Calculations with PBE in GPAW 26.7.0 are used to find at which pressure the volume per atom of HfTaC2 (P4/mmm) comes to 11.26 Å³, within 0.04 Å³. Calculations can be done at 0, 5, 10, 15 and 20 GPa only.

The search begins at 20 GPa, which gives 11.13 Å³. The current result is too low. It is known that pressure lowers the volume per atom. This points to 10 GPa, which gives 11.46 Å³. A straight line through the last two runs reaches the target at about 16.1 GPa. The nearest available setting is 15 GPa. It gives 11.29 Å³. This value is within the tolerance of the target. The search took three runs in total.